Crystals of space group Pmm2 screened for a target Debye temperature

The question is this. Which of 10 crystals of space group Pmm2 has a Debye temperature of 342.4 K, within 10.0 K? The Debye temperature is calculated for one candidate at a time, with PET-MAD-S 1.6 in UPET. The volume per atom of each candidate is known from earlier calculations. The values are listed below.

```
candidate   volume per atom (Å³)
MgHgTeSe                    31.2
ScCuSeS                     22.4
InCuSeS                     22.8
Nb4CN3                      10.9
CdGeCS                      17.9
Hf2WMoSi4                   16.3
MgCdHg2Se4                  28.6
Ag2AuPd                     16.8
ZrHf2TiN4                   11.3
Al3InSb2P2                  25.9
```

Among crystals of space group Pmm2, a larger volume per atom mostly goes with a lower Debye temperature. We use this to guide the search.

1. First, MgHgTeSe is calculated. Its Debye temperature is 147.4 K.
2. The value is too low. A smaller volume per atom is called for, so InCuSeS comes next (22.8 Å³). The result is 244.4 K.
3. Drawing a straight line through the last two points, we expect the target at a volume per atom of roughly 14.3 Å³. We take Hf2WMoSi4 (16.3 Å³), the nearest remaining. The result is 369.7 K.
4. A linear estimate from the last two results points to a volume per atom near 17.7 Å³. The closest candidate left is CdGeCS, with 17.9 Å³. Its value is 343.4 K.

With this result the target is met. The search ends here.